Target: a volume per atom of 12.933 Å³ (tolerance 0.010 Å³) for AgNO2 (Imm2), adjusted through the strain along [100] under uniaxial stress. Method: r2SCAN+D3(BJ), VASP. The computed settings are restricted to -1.2, 0, +1.2 and +2.4 %.

The first run, at -1.2 %, gives 12.840 Å³. It is known that stretching a crystal usually gives it more volume. As the value so far is too low, the next run used +1.2 % and yielded 13.007 Å³. The last two results, connected by a straight line, meet the target at about +0.1 %. At 0 %, the closest available setting, the result is 12.926 Å³. With this result inside the tolerance, the search is complete. It required three runs.